### Searching crystals that contain silver for a wanted band gap

Of 12 crystals that contain silver, I want the one whose band gap is 0.66 eV, within 0.10 eV. Calculations with mBJ in VASP are done for one candidate at a time. Before these calculations, all structures were relaxed with r2SCAN.

The candidates and their known mean atomic masses are:

```
candidate             mean atomic mass (u)
AgHgPS3 (Cc)                         72.60
Mg2GaAgS4 (Pmn2_1)                   44.31
TlAgTe (Pnma)                       146.62
ZnAg2SiS4 (Pc)                       54.68
SrLaAgTeO6 (F-43m)                   55.80
AlAgHg2Se4 (I-42m)                  106.49
AlGa2Ag3O6 (C2/m)                    48.84
InAgTeS (I2_12_12_1)                 95.59
CdAg2SnTe3S (Cc)                    107.71
LiTa2AgO6 (R3)                       57.27
AgSbS2 (I4_1/amd)                    73.44
Ag2GePbS4 (Ama2)                     77.98
```

Earlier results for crystals that contain silver show that those with a higher mean atomic mass mostly have a smaller band gap. This guides the choice of the next candidate. The calculation for AgHgPS3, the first candidate, gives 1.77 eV. That is too high, so the next candidate should have a higher mean atomic mass: AlAgHg2Se4, with 106.49 u. It gives 0.95 eV. A linear estimate from the last two results gives a mean atomic mass of about 118.48 u. The closest remaining candidate is CdAg2SnTe3S (107.71 u). Its result is 0.43 eV. Summary after three runs: the search found no crystal. With 0.66 eV as the target, the search rule and the results in hand place the wanted mean atomic mass between 106.49 u and 107.71 u, and no remaining candidate has a value there. The closest result was 0.43 eV, for CdAg2SnTe3S.